At what pressure does the lattice parameter a of TiCu (P4/nmm) equal 2.9812 Å to within 0.0050 Å? This is determined by PBEsol calculations in Quantum ESPRESSO 7.5. Runs can be performed at 0, 4, 8 and 16 GPa, and at no other setting.

The first run, at 0 GPa, gives 3.0755 Å. It is known that pressure usually shortens the lattice parameters. With the present value too high, the next run uses 4 GPa and gives 3.0492 Å.

Assuming a straight line through the last two results, the target lies near 14.3 GPa. The run is made at the closest available setting, 16 GPa, and gives 2.9818 Å. The result lies within the tolerance, so the search ends here.